# Screening films with (110) faces for a target surface energy

This search aims to find which of 11 films with (110) faces reaches a surface energy of 0.55 J/m², to within 0.10 J/m². The calculations use PET-MAD-S 1.6 in UPET, one crystal after another. Each candidate's mean nearest-neighbour distance has been calculated before, and those values are collected below.

| candidate | crystal structure | film | mean nearest-neighbour distance (Å) |
|---|---|---|---|
| TiZn(110) | CsCl type | 8.8 Å | 2.7034 |
| LiGaAu(110) | half-Heusler | 14.9 Å | 2.5714 |
| Ta3WMo2(110) | P4/mmm | 9.0 Å | 2.7035 |
| GaSnTe2(110) | P4/mmm | 15.2 Å | 2.9700 |
| NaBi(110) | P4/mmm | 9.6 Å | 3.2704 |
| LiGaAg2(110) | Heusler | 4.4 Å | 2.7083 |
| CsTlICl(110) | P4mm | 3.5 Å | 3.1556 |
| HfSnS4(110) | Imma | 5.1 Å | 2.4373 |
| AlInP2(110) | I-42d | 8.0 Å | 2.3868 |
| AlN(110) | rock salt | 7.2 Å | 1.9529 |
| Pd(110) | fcc | 4.1 Å | 2.6747 |

The choice is guided by a trend seen in earlier results for films with (110) faces: those with a larger mean nearest-neighbour distance mostly have a lower surface energy.

For AlInP2(110), the first crystal tried, the result is 0.85 J/m². Being too high, the result points towards a larger mean nearest-neighbour distance, so HfSnS4(110) is tried next. Its mean nearest-neighbour distance is 2.4373 Å, and it yields 0.48 J/m². That is within the tolerance, so this crystal is the one the search was looking for, found after two runs.